This page records a search for the pressure that gives Ca2N (R-3m) a basal-plane product of resistivity and mean free path of 20.718 ×10⁻¹⁶ Ω m², within 0.060 ×10⁻¹⁶ Ω m². All runs were made with PBEsol in VASP. Runs can be performed at the following settings only: 0, 1, 2 and 3 GPa.

The search is started at 0 GPa, where 21.946 ×10⁻¹⁶ Ω m² results. Too high a value was returned by the first run, made at an extreme setting. This left settings on a single side, of which 2 GPa was taken next. It gave 21.129 ×10⁻¹⁶ Ω m². About 3.0 GPa is obtained as a linear estimate from the last two runs. 3 GPa is the nearest setting available, and 20.734 ×10⁻¹⁶ Ω m² is found there. This result is accepted, as it falls within the tolerance of the target. The search required three runs.